The question is at which biaxial strain in its plane the band gap of ZrHfS4 (single layer) reaches 1.577 eV, within 0.030 eV. Calculations with r2SCAN in VASP answer it. The permitted settings are -3, -1.5, 0, +1.5 and +3 %. Runs at other settings are not possible.

The search starts at +3 %. The value there is 1.888 eV.
The opening run used the extreme setting at one end. Its value lay above the target. The remaining candidates all lie on one side of it. Of these, 0 % comes next. It yields 1.581 eV.
The result matches the target of 1.577 eV within the tolerance. The search stops after two runs.